Finding the biaxial strain in the (0001) plane that gives MgBr2 (CdI2 type) a wanted band gap

At which biaxial strain in the (0001) plane does the band gap of MgBr2 (CdI2 type) reach 6.536 eV, within 0.010 eV? This is answered with G0W0@PBE calculations in ABINIT. The crystal structures were relaxed beforehand with PBE+D3(BJ), a different method from the one used for these values. Only the following settings can be run: -1, -0.5, 0, +0.5 and +1 %.

At -0.5 % the result is 6.470 eV. This is too low, and one run does not show which way to go, so a second run is made at +0.5 %. It gives 6.330 eV. From the last two results, a straight line meets the target at roughly -0.97 %. The run at -1 %, the closest available, gives 6.541 eV. That is close enough to the target 6.536 eV, and the search ends after three runs.